For Li2TeO3 (Cc), which biaxial strain in the (100) plane brings the effective electron mass to 1.05 mₑ? We accept a result within 0.01 mₑ. Calculations are done with PBE, using CP2K 2026.2. The crystal structures were relaxed beforehand with LDA. The available settings are -1, -0.5, 0, +0.5 and +1 %. No other values can be run.

First run: 0 %. Result: 0.96 mₑ.

This is too low. One run does not show which way to go. So a second run is made at −1 %. It gives 1.15 mₑ.

Draw a straight line through the last two points. It hits the target near −0.47 %. The next run is at −0.5 % and gives 1.05 mₑ.

Close enough. The search stops after three runs.